## Dependence of the volume per atom of MgCdS2 (Cm) on share of S replaced by Te

We determine the share of S replaced by Te at which the volume per atom of MgCdS2 (Cm) reaches 33.160 Å³, within 0.600 Å³, using HSE06 calculations in the unnamed code. Calculations are available only at 0, 25, 50, 75 and 100 %.

Starting at 100 %, we obtain 34.528 Å³. At the extreme setting the first result was too high, which leaves settings on one side only. The next run, at 75 %, gave 31.447 Å³. The target of 33.160 Å³ lies between the results for 75 % and 100 %, which are neighbouring settings, but neither is within the tolerance. The closer one is 100 %, with 34.528 Å³. Linear interpolation between the two reaches the target at about 89 %.